We look for a crystal among 10 films that contain aluminium whose ionisation energy is 5.015 eV, to within 0.040 eV. Each candidate is calculated separately with HSE06@PBE, using GPAW. We took the crystal structures from an earlier relaxation with PBE. We begin from values obtained in earlier calculations. The band gap of each candidate is shown below.

| candidate | crystal structure | film | band gap (eV) |
|---|---|---|---|
| AlAuO2(10-10) | P6_3/mmc | 12.7 Å | 1.16 |
| Al4GeO8(001) | C2/m | 15.2 Å | 3.64 |
| InAlN2(11-20) | R3m | 5.0 Å | 1.43 |
| AlGa4P5(100) | Imm2 | 5.8 Å | 1.15 |
| Al4As3F3(010) | Cm | 5.9 Å | 1.92 |
| AlInAs2(11-20) | R3m | 6.3 Å | 1.02 |
| AlGa2Sb2As(100) | Imm2 | 6.4 Å | 0.60 |
| GaAlP2(11-20) | P3m1 | 3.9 Å | 2.89 |
| AlGaInAs3(010) | Imm2 | 4.2 Å | 2.01 |
| Al4GaAs2P3(100) | Imm2 | 5.9 Å | 1.06 |

The choice is guided by earlier results for films that contain aluminium. In those, crystals with a larger band gap mostly show a higher ionisation energy.

Run 1: GaAlP2(11-20), which gives 6.375 eV.

Since we are above the target, we move to a smaller band gap. AlAuO2(10-10), at 1.16 eV, gives 5.375 eV.

That is too high, so a crystal with a smaller band gap is next: AlInAs2(11-20), with a band gap of 1.02 eV. It gives 5.500 eV.

Contrary to the rule of thumb, AlInAs2(11-20) took us further from the target. The band gap evidently does not decide everything, and the search goes on. We are above the target and go to a smaller band gap: the calculation for AlGa2Sb2As(100), with a band gap of 0.60 eV, yields 5.015 eV.

This value matches the target of 5.015 eV, so the crystal is the one sought, and we stop here.